The task was to find the strain along [1-100] under uniaxial stress that brought the volume per atom of Sc2O3 (R-3c) to 11.913 Å³, within 0.006 Å³. Calculations were done with PET-OMat-S in UPET. Runs were possible only at -3, -2, -1 and 0 %.

Starting at -3 %, we obtained 11.832 Å³. So far the value had been too low. As stretching a crystal usually gives it more volume, the search continued at -1 %, where the result was 11.913 Å³. That result lay close enough to the target of 11.913 Å³, so no further runs were made.